# Matching a wanted Debye temperature among crystals that contain indium

The goal is a crystal with a Debye temperature of 271.9 K, within 7.0 K, from a pool of 10 crystals that contain indium. Calculations with r2SCAN, run in the unnamed plane-wave code, check the candidates one by one. Earlier calculations supply one number per candidate, the mean nearest-neighbour distance:

\begin{tabular}{lrr}
\hline
candidate & structure & mean nearest-neighbour distance (Å) \\
\hline
Al3Ga2InP6 & P31m & 2.379 \\
ScAlInBP4 & Cm & 2.224 \\
Ga3InAs4 & P3m1 & 2.477 \\
Th2InH4 & I4/mcm & 2.238 \\
In2AsP & Pm & 2.585 \\
GaInCu2O4 & P-3m1 & 1.902 \\
AlGaIn2P4 & Pm & 2.412 \\
In3AsP2 & Imm2 & 2.570 \\
In3Pb & Cmmm & 3.291 \\
GaIn3O6 & R-3 & 2.045 \\
\hline
\end{tabular}

The search is guided by earlier results for crystals that contain indium, in which a larger mean nearest-neighbour distance usually came with a lower Debye temperature.

The first candidate is In3Pb, with a Debye temperature of 87.1 K. The result is too low. Aiming higher, we pick a candidate with a smaller mean nearest-neighbour distance, namely In2AsP with 2.585 Å, and obtain 273.5 K. The value lies within the tolerance, which makes this crystal the answer to the search.